At which share of Ba replaced by Sr does the transverse speed of sound of Ba6GaBiO2 (P4/mmm) reach 1.89 km/s? We allow a tolerance of 0.02 km/s and find the answer with SevenNet-l3i5 calculations in SevenNet. The settings available to us are limited to 0, 16.7, 50, 83.3 and 100 %, so the search has to stay within these values.

To start, we run the calculation at 83.3 %. It gives 1.78 km/s. The result is lower than we want, but one run cannot tell us the direction to take. We therefore make a second run at 16.7 %, which gives 1.53 km/s. The last step went the wrong way, so the next run is at 100 %, on the other side. It gives 1.89 km/s. This is within the tolerance, so we stop. In total the search needed three runs.